**Finding the strain along [001] under uniaxial stress that gives CoCu2Ag (Pmm2) a target volume per atom**

At which strain along [001] under uniaxial stress does the volume per atom of CoCu2Ag (Pmm2) come to 13.148 Å³, within 0.007 Å³? This was determined from PET-OMat-S calculations in UPET. Runs can only be performed at the following settings: -1.6, -0.8, 0, +0.8 and +1.6 %.

The initial run was done at 0 % and yields 13.223 Å³. The value so far is too high. Since stretching a crystal usually gives it more volume, the next run uses -1.6 %, which gives 13.153 Å³. This falls within the tolerance, so the search is complete after two runs.